Finding the pressure that gives PtS (P4_2/mmc) a chosen elastic constant C12

We look for the pressure at which the elastic constant C12 of PtS (P4_2/mmc) reaches 86.0 GPa within 2.0 GPa, and answer this with PBEsol calculations in Quantum ESPRESSO. Calculations are possible at 0, 3, 6 and 12 GPa and at no intermediate or further settings.

At 0 GPa, the first run yields 66.1 GPa. A first result below the target at the outermost setting leaves only one direction open. The search therefore turns to 6 GPa and finds 86.7 GPa. The result meets the target within the tolerance, and the search stops after two runs. An interpolation between the runs places exactly 86.0 GPa at about 5.80 GPa.